We are given 17 films that contain yttrium. We look for one whose ionisation energy equals 4.35 eV to within 0.10 eV. Each candidate is calculated separately with r2SCAN in VASP 6.6.1. Earlier calculations give the mean nearest-neighbour distance of each candidate. The table below lists these values.

| candidate | crystal structure | film | mean nearest-neighbour distance (Å) |
|---|---|---|---|
| Y2O3(010) | Pccn | 6.1 Å | 2.211 |
| Y2Si2O7(010) | P2_1/c | 10.8 Å | 1.731 |
| YAuO2(10-10) | P6_3/mmc | 15.3 Å | 2.072 |
| Ba2YNbO6(110) | Fm-3m | 9.0 Å | 2.153 |
| YSc2AlInN5(010) | Imm2 | 9.2 Å | 2.183 |
| YAlO3(11-20) | R-3c | 10.6 Å | 1.932 |
| YNbO4(010) | Imm2 | 13.2 Å | 1.935 |
| LuYO3(11-20) | P3m1 | 7.3 Å | 2.146 |
| Ba2YTaO6(110) | Fm-3m | 6.0 Å | 2.111 |
| YAsO4(110) | I4_1/amd | 5.0 Å | 1.794 |
| YScN2(100) | P4/nmm | 10.1 Å | 2.196 |
| KYS2(11-20) | R-3m | 6.1 Å | 2.776 |
| YPtSb(110) | half-Heusler | 4.6 Å | 2.682 |
| YSc5N6(010) | Cmmm | 20.4 Å | 2.231 |
| YN(001) | rock salt | 7.4 Å | 2.371 |
| YOF(100) | P4/nmm | 9.5 Å | 2.241 |
| YSc2In3N6(100) | C2/m | 7.0 Å | 2.267 |

Among films that contain yttrium, a larger mean nearest-neighbour distance mostly goes with a lower ionisation energy. This is known from earlier results. It helps us choose the next candidate.

Step 1: calculate Ba2YNbO6(110). The result is 5.50 eV.

The result exceeds the target. The next candidate should have a larger mean nearest-neighbour distance. We take YN(001), whose mean nearest-neighbour distance is 2.371 Å, and obtain 3.28 eV.

The linear estimate gives a mean nearest-neighbour distance of 2.266 Å. The best match left is YSc2In3N6(100), at 2.267 Å. The calculation gives 4.34 eV.

The result agrees with the target 4.35 eV within the tolerance. The search ends with this crystal after three runs.